The question here is which strain along [001] under uniaxial stress gives Ni2Pd2Si3Ge (Pm) a volume per atom of 14.09 Å³, within 0.01 Å³, and we settled it with PBE calculations in VASP. Calculations are available only at -1.5, -0.75, 0, +0.75 and +1.5 %, so the answer is limited to these settings.

We started at 0 %, which gives 14.06 Å³. So far the result is too low. Because stretching a crystal usually gives it more volume, the search continued with +0.75 % and obtained 14.09 Å³. That is close enough to the target, 14.09 Å³, and the search stops here after two runs.